Search over biaxial strain in the (0001) plane for a specified density of CdPb3Se3S (R3m)

We require the biaxial strain in the (0001) plane that brings the density of CdPb3Se3S (R3m) to 7.97 g/cm³ (tolerance 0.01 g/cm³). Runs were made with UPET at the PET-OMAD-S level. Runs are limited to -2, -1, 0, +1 and +2 %, and no intermediate settings are available.

A first calculation at +1 % yields 7.91 g/cm³. Because stretching a crystal usually lowers its density, a value that is too low points towards -1 %. That setting is run next and yields 8.04 g/cm³. The last two runs, joined by a straight line, point to about +0.1 %. The run at 0 %, the nearest available, gives 7.97 g/cm³. This meets the target of 7.97 g/cm³ within tolerance. The search is complete after three runs.